The question considered here is which biaxial strain in the (001) plane gives MgCd3Se2S2 (Cm) a density of 4.738 g/cm³, to within 0.005 g/cm³. It is answered with SevenNet-l3i5+D3(BJ) calculations carried out in SevenNet. The set of settings at which calculations were possible is limited to -3, -2, -1 and 0 %.

The first calculation, at 0 %, gives 4.633 g/cm³. The value obtained so far is too low. Since stretching a crystal usually lowers its density, the next run uses -2 %, which gives 4.701 g/cm³. A straight line through the last two results reaches the target at about -3.1 %. The nearest available setting is -3 %, which gives 4.739 g/cm³. The result is therefore within the tolerance, and the search concludes.